Target minimum direct gap among crystals of space group P-4m2

The aim is to find, among 13 crystals of space group P-4m2, one with a minimum direct gap of 1.1 eV (tolerance 0.1 eV). Candidates are calculated one by one using PBEsol in VASP.

Previous calculations supply the formation energy of each candidate, shown in the table that follows.

| candidate | formation energy (eV/atom) |
|---|---|
| NaIn3P2Te2 | -0.3308 |
| LiIn3P2Te2 | -0.3710 |
| ZrSO | -2.0858 |
| K2Ge2Br3Cl3 | -1.2291 |
| Zn3CdSe4 | -0.6289 |
| ZrHfSi2O8 | -3.0217 |
| AlGa3Sb2As2 | -0.1836 |
| KIn3P2Te2 | -0.3447 |
| CdPbSe2 | -0.3786 |
| CdZnS2 | -0.7012 |
| AlGa7As8 | -0.3257 |
| In4AsP3 | -0.1953 |
| Ga3AsP2 | -0.3682 |

For crystals of space group P-4m2, earlier results link a higher formation energy to a smaller minimum direct gap in most cases, so candidates were chosen with this in mind.

1. The first candidate is CdZnS2, with a minimum direct gap of 1.4 eV.
2. To bring the value down, a candidate with a higher formation energy is needed. CdPbSe2, whose formation energy is -0.3786 eV/atom, gives 1.1 eV.

As this is close enough to the target of 1.1 eV, no further crystals were examined.